On the dependence of the minimum direct gap of BaTiO3 (Amm2) on biaxial strain in the (100) plane

This section determines the biaxial strain in the (100) plane at which BaTiO3 (Amm2) attains a minimum direct gap of 2.565 eV, within 0.040 eV, using PBEsol calculations carried out in VASP 6.6.1. Calculations are available at -2, -1, 0, +1 and +2 % and at no other settings.

Starting at 0 % gives a value of 2.479 eV. With only one value, and that one below the target, the direction of the next step is not yet known. A run at -2 % is therefore added, giving 2.048 eV. The last step went the wrong way, so the next run is placed on the other side, at +1 %. It gives 2.689 eV. No available setting meets the target of 2.565 eV within the tolerance. It lies between the results for 0 % and +1 %, which are neighbours, and the nearer one is 0 %, giving 2.479 eV. Joining the two results by a straight line gives about +0.4 %.